For Ga4Sb2AsP (Pm), the task is to locate the strain along [100] under uniaxial stress that gives a transverse strain of 0.539 %, with a tolerance of 0.070 %. The runs are done with PBE+D3 in SIESTA 5.4.2. We cannot choose the setting freely, because runs are possible only at -2.4, -1.2, +1.2 and +2.4 %.

The search begins at +1.2 %, where the value is -0.379 %. Our current result is too low. We know from physics that a crystal that is stretched in one direction usually shrinks across it. This points to -1.2 % as the next setting, and the calculation gives 0.374 %. That step was not large enough, although the direction was correct. At -2.4 %, further along, the result is 0.715 %. The search therefore ends without a setting that reaches the target within the tolerance. The results for -2.4 % and -1.2 %, which sit next to each other in the range, bracket the target of 0.539 %, but both lie outside the tolerance. The best we can report is -1.2 %, with 0.374 %, and a linear interpolation places the target at roughly -1.8 %.